This section looks among 10 films that contain barium for one whose surface energy lies within 0.03 J/m² of 1.03 J/m². Each candidate was calculated in turn with SevenNet-l3i5+D3(BJ) in SevenNet. Earlier calculations provide the following values of the mean nearest-neighbour distance for the candidates.

| candidate | crystal structure | film | mean nearest-neighbour distance (Å) |
|---|---|---|---|
| BaAgBi(11-20) | P6_3/mmc | 7.4 Å | 3.04 |
| BaScIO2(100) | Cmcm | 12.1 Å | 2.39 |
| Ba2HfO4(001) | I4/mmm | 20.4 Å | 2.27 |
| BaLa2HfO6(001) | P2_1/c | 4.4 Å | 2.17 |
| Ba2LaNbO6(010) | C2/m | 9.2 Å | 2.18 |
| Ba2PCl(11-20) | R-3m | 9.2 Å | 3.08 |
| Ba2PbO4(001) | I4/mmm | 20.1 Å | 2.32 |
| BaTa2O6(100) | Pbam | 6.1 Å | 2.00 |
| BaCd2As2(10-11) | P-3m1 | 6.9 Å | 2.78 |
| BaLiTeF(100) | P4/nmm | 4.5 Å | 2.59 |

Earlier results show a tendency among films that contain barium: a larger mean nearest-neighbour distance mostly goes with a lower surface energy. This served as a guide for the choice.

A first calculation for BaLiTeF(100) gave 0.59 J/m². To bring the value up, I chose BaTa2O6(100), whose mean nearest-neighbour distance is smaller at 2.00 Å. Its result was 1.01 J/m². That places the crystal within the tolerance, and the search among the candidates ended there.